Task: search 12 crystals that contain tin for a bulk modulus of 200.25 GPa within 7.00 GPa, running PBEsol in VASP 6.6.1 for one candidate at a time. Start from mean nearest-neighbour distance, known for each candidate from earlier calculations.

| candidate | mean nearest-neighbour distance (Å) |
|---|---|
| PtSn3S8 (R-3m) | 2.46 |
| CdSnTeSe (Pmm2) | 2.82 |
| Ca2ZrSnO6 (P4/mmm) | 2.19 |
| Si5Sn2Pb (Cmm2) | 2.48 |
| GeSnO4 (Cmmm) | 1.93 |
| MgScGaSnN4 (Pm) | 2.01 |
| LiCdAuSn (F-43m) | 2.90 |
| SiSn (rock salt) | 2.79 |
| KInSn (half-Heusler) | 3.16 |
| Mg4ZrSnO8 (P2/m) | 2.04 |
| Be2SiSnAs4 (I-4) | 2.31 |
| Cd2SnSe2S (I4mm) | 2.72 |

For crystals that contain tin, earlier results show that those with a larger mean nearest-neighbour distance mostly have a lower bulk modulus, so the choice follows mean nearest-neighbour distance. The first candidate is Si5Sn2Pb, with a bulk modulus of 63.65 GPa. This is too low, so a crystal with a smaller mean nearest-neighbour distance comes next: GeSnO4, with a mean nearest-neighbour distance of 1.93 Å. It gives 211.94 GPa. A linear estimate places the target at about 1.97 Å in mean nearest-neighbour distance. Of the remaining crystals, MgScGaSnN4 (2.01 Å) is nearest. Result: 142.44 GPa. Solution. To reach 200.25 GPa, the wanted crystal would need a mean nearest-neighbour distance between 1.93 Å and 2.01 Å, as follows from the results and the search rule. No untried candidate falls in this interval, and the search closes here. The closest value obtained was 211.94 GPa, for GeSnO4.